## Finding the biaxial strain in the (001) plane that gives HfCo2MoSi2 (Pmc2_1) a chosen in-plane stress

For HfCo2MoSi2 (Pmc2_1), we look for the biaxial strain in the (001) plane at which the in-plane stress equals -2.48 GPa within 0.50 GPa. Each run uses PET-MAD-S 1.6 in UPET. The setting must come from the list -1.5, -0.75, +0.75 and +1.5 %, as these are the only values at which a run is possible.

We start the search at +0.75 %, which gives 2.65 GPa. So far the value is too high. Given that more stretching needs more tensile stress, the search turns to -0.75 %, where the calculation yields -2.76 GPa. Here the result reaches the target of -2.48 GPa within the tolerance, and the search ends.